For TiIn (P4/mmm), the strain along [100] under uniaxial stress is sought at which the volume per atom equals 18.456 Å³ to within 0.010 Å³. Each run uses PBEsol in VASP. The available settings are limited to -0.75, 0, +0.75 and +1.5 %.

The first run, at 0 %, gives 18.415 Å³. It is known that stretching a crystal usually gives it more volume. With the value so far too low, the search moves to +1.5 %, which yields 18.541 Å³. The last two runs, joined by a straight line, point to about +0.49 %. At +0.75 %, the nearest available setting, the result is 18.478 Å³. Between the adjacent settings 0 % and +0.75 % the result crosses 18.456 Å³, but neither run is within the tolerance. Of the two, +0.75 % comes closest with 18.478 Å³. Interpolating linearly, the target would be reached near +0.49 %.